The aim is to identify, among 11 point defects in crystals that contain cadmium, a crystal with a change in volume per atom within 0.2 % of -2.6 %. The change in volume per atom is obtained with PET-OMat-S in UPET for a single candidate at a time. The distance to the site's neighbours of each candidate, known from earlier calculations, is listed in the table below.

| candidate | crystal structure | defect | mean distance to neighbours (Å) |
|---|---|---|---|
| CdP2 | I4_122 | 12.5% Ag | 2.5947 |
| Cd3HgSe2S2 | P3m1 | Cu-doped, cell of 32 atoms | 2.4501 |
| MgCd2Te2Se | P3m1 | Cl-doped, cell of 24 atoms | 2.9467 |
| Zn3Cd2SeS4 | R3m | 6.25% As | 2.5081 |
| ZnCd3Se4 | P-43m | Sb-doped, cell of 32 atoms | 2.7077 |
| CdHgSeS | R3m | 14.3% Cu | 2.3832 |
| CdAl2O4 | spinel | Li-doped, cell of 28 atoms | 2.0226 |
| Cd4TeSe3 | P3m1 | I-doped, +2.4% biaxial strain in the (0001) plane, cell of 32 atoms | 3.0926 |
| CdCu2GeS4 | Pmn2_1 | 12.5% Br | 2.7563 |
| Cd3TeS2 | P3m1 | As-doped, −3% biaxial strain in the (0001) plane, cell of 24 atoms | 2.5998 |
| BaCd2As2 | P-3m1 | 25% Al | 2.7168 |

Among point defects in crystals that contain cadmium, a larger distance to the site's neighbours has generally gone together with a larger change in volume per atom in earlier results, and the search makes use of this. The first calculation concerns CdCu2GeS4 with 12.5% Br, and the result is 5.8 %. As the result exceeds the target, the next candidate should have a smaller distance to the site's neighbours. CdHgSeS with 14.3% Cu, with 2.3832 Å, gives -2.7 %. Its value lies within the tolerance, and this crystal is accordingly the one that was sought. The search required two runs.